For ZnGeN2 (Pna2_1), which thickness of a film with (100) faces gives an ionisation energy of 5.25 eV, within 0.01 eV? Each run is a PBE calculation in SIESTA. A relaxation with PBEsol preceded these calculations. The calculations can be done at 5.4, 8.2, 10.9 and 13.6 Å and at no other setting.

At 13.6 Å, the first run gives 5.22 eV. A value that is too low at an end setting leaves one direction open. The search takes that direction. 8.2 Å gives 5.28 eV. The target falls between the runs at 8.2 Å and 13.6 Å. Next: 10.9 Å, with 5.25 eV. That meets the tolerance, and the search stops after three runs.